Which strain along [11-20] under uniaxial stress gives the target volume per atom for GaN (wurtzite)

The question was at which strain along [11-20] under uniaxial stress the volume per atom of GaN (wurtzite) reached 11.416 Å³, within 0.010 Å³. I answered it with calculations using PBEsol in Quantum ESPRESSO. Only the settings -1.2, 0, +1.2 and +2.4 % were available for runs, so I could not check anything in between.

I started at +1.2 %, which gave 11.447 Å³. The result so far was too high, and stretching a crystal usually gives it more volume. That pointed to 0 % as the next setting, which gave 11.379 Å³. No setting hit the target. The results for 0 % and +1.2 %, which are neighbours among the available settings, bracketed 11.416 Å³, but neither was within the tolerance. The closest was +1.2 % at 11.447 Å³, and a straight line between the two results reaches the target at about +0.7 %.